Among 10 crystals of space group P4/mmm that contain nitrogen, we look for an effective electron mass of 0.7 mₑ, to within 0.1 mₑ, running r2SCAN in VASP 6.6.1 for one candidate after another.

Earlier calculations give the minimum direct gap of each candidate:

```
candidate  minimum direct gap (eV)
CaTaNO2                        0.9
CsN3                           4.4
BaTaNO2                        0.7
ScInN2                         1.3
CaMg2SbN                       0.5
CaMg2PN                        0.6
CsMg4AsN2                      0.9
RbN3                           4.2
YMgNO                          1.6
CaMg2AsN                       0.4
```

For crystals of space group P4/mmm that contain nitrogen, a larger minimum direct gap has mostly gone with a larger effective electron mass in earlier results. The choice is guided by that. Starting with CaMg2SbN gives 0.1 mₑ. Since the result falls short of the target, CsN3 follows, with a larger minimum direct gap of 4.4 eV, and yields 0.7 mₑ. This crystal is the one sought, matching 0.7 mₑ. The search ends after two runs.